The task is to find the biaxial strain in the (0001) plane at which HfVS4 (P-6m2) has a density of 5.30 g/cm³, to within 0.01 g/cm³. I use PBE+D3(BJ) in VASP for the runs. In this workflow I am limited to the settings -0.8, 0, +0.8 and +1.6 %.

Starting at 0 %, I get 5.23 g/cm³. The value so far is too low. Since stretching a crystal usually lowers its density, I moved to -0.8 %, which gave 5.30 g/cm³. The value is within the tolerance, which completes the search in two runs.